# Locating a target minimum direct gap within crystals that contain sodium

The minimum direct gap of 10 crystals that contain sodium is computed candidate by candidate at the PBEsol+D3 level in SIESTA until a value of 3.19 eV within 0.10 eV is obtained. Earlier calculations provide the volume per atom of every candidate, and these values are collected below.

| candidate | volume per atom (Å³) |
|---|---|
| CsNa2P (Heusler) | 26.268 |
| BaNa3LuSe4 (P-43m) | 31.471 |
| Na2O (Pn-3m) | 20.515 |
| Na2SiO3 (Cmc2_1) | 12.607 |
| NaHO (R3m) | 9.526 |
| NaMgF3 (cubic perovskite) | 12.080 |
| NaAgF2 (R-3m) | 13.253 |
| NaHS (P2_1/m) | 16.000 |
| Na3LuCdSe4 (P-43m) | 27.262 |
| NaIO4 (I4_1/a) | 13.639 |

For crystals that contain sodium, it is known from earlier results that the minimum direct gap is mostly smaller where the volume per atom is larger. This relation is applied when candidates are chosen. Na2O is calculated first and gives 0.66 eV. A smaller volume per atom is sought next because the value is too low, and NaHO, with a volume per atom of 9.526 Å³, gives 3.49 eV. From a straight line through the two most recent results, a volume per atom of about 10.691 Å³ is expected to meet the target. NaMgF3 (12.080 Å³) comes closest among those left and gives 6.42 eV. The value obtained for NaMgF3 does not follow the expected trend, suggesting that factors other than volume per atom play a role. Further candidates are calculated. As the result is too high, NaHS is calculated next, its volume per atom of 16.000 Å³ being larger. It yields 3.25 eV. With this value, the target of 3.19 eV is reached, and this crystal was taken as the answer after four runs.